Search for a target maximum zone-centre phonon frequency without LO shift among crystals of space group P6_3/mmc

Among 8 crystals of space group P6_3/mmc, a crystal is sought whose maximum zone-centre phonon frequency without LO shift equals 126.99 cm⁻¹, within 20.00 cm⁻¹. Each candidate is calculated in turn with optB88-vdW in CP2K. Each candidate's mean nearest-neighbour distance, from earlier calculations, appears in the table below.

```
candidate  mean nearest-neighbour distance (Å)
MoTe2                                   2.7710
MoSe2                                   2.5679
InSe                                    2.6969
WSe2                                    2.5574
BN                                      1.4514
AlCuO2                                  1.9048
BaAgBi                                  3.1910
MoS2                                    2.4330
```

Previous results show a trend within crystals of space group P6_3/mmc: a larger mean nearest-neighbour distance mostly goes with a lower maximum zone-centre phonon frequency without LO shift. The search uses this to choose. First in line is BN. Its calculated maximum zone-centre phonon frequency without LO shift is 1352.76 cm⁻¹. Too high a result leads to BaAgBi, a candidate with a larger mean nearest-neighbour distance (3.1910 Å). The calculation gives 118.96 cm⁻¹. In total two runs were needed to find the crystal that was looked for.